# Choice of share of B replaced by Al for a set lattice parameter a of Fe2CoNiB4 (Pm)

Which share of B replaced by Al gives Fe2CoNiB4 (Pm) a lattice parameter a of 3.997 Å? The tolerance is 0.020 Å. Runs with LDA in VASP settle this. Only the settings 0, 6.25, 12.5 and 25 % are available for runs.

Run one is at 25 %. It gives 4.254 Å. The opening run used the extreme setting at one end. Its value lay above the target. The remaining candidates all lie on one side of it. Of these, 12.5 % comes next. It yields 3.995 Å. The result matches the target of 3.997 Å within the tolerance. The search stops after two runs.